In this protocol the biaxial strain in the (100) plane is varied until the density of TiTaSi4 (Amm2), calculated with MACE-MPA-0 in MACE 0.3.16, matches 6.632 g/cm³ within 0.010 g/cm³. Within the present set of calculations, the setting can take only the values -1.6, -0.8, 0, +0.8 and +1.6 %, and values in between are not accessible.

Starting at +0.8 %, we obtain 6.458 g/cm³. As the current result is too low and stretching a crystal usually lowers its density, the search continues on the side this indicates, with -0.8 %. That run gives 6.598 g/cm³.

Moving on in the same direction, as the last step did not go far enough, we calculate at -1.6 % and obtain 6.668 g/cm³. Since -1.6 % and -0.8 % are adjacent settings whose results bracket the target of 6.632 g/cm³, and neither result falls within the tolerance, the search closes without success. The best available choice is -0.8 %, at 6.598 g/cm³, and the straight line joining the two results meets the target at about -1.19 %.